We determine, through calculations with LDA in GPAW, the pressure at which the density of SrF2 (fluorite) equals 5.085 g/cm³ within 0.030 g/cm³. Because the runs could be performed only at 0, 3, 6 and 12 GPa, the search for the wanted value is restricted to these settings.

At 0 GPa, the initial run gives 4.576 g/cm³. The value so far was too low. Because pressure raises the density, the next run used 6 GPa, which gave 4.863 g/cm³. A straight line through the last two runs reaches the target at about 10.6 GPa. The nearest available setting is 12 GPa, which gives 5.101 g/cm³. This meets the target of 5.085 g/cm³ within the tolerance, and the search stops.